Calculations with PBE in Quantum ESPRESSO 7.5 are used to find the biaxial strain in the (001) plane at which the static permittivity of LiBeP (P4/nmm) is 15.77, within 0.05. The set of settings at which runs are possible is limited to 0, +0.5, +1 and +1.5 %.

The search begins at 0 %, where the value is 15.15.

The search began at an extreme of the available settings. The value obtained there was too low, which leaves only settings on one side. Of these, +1 % is taken next and gives 15.76. The result is within the tolerance, so the search is complete after two runs.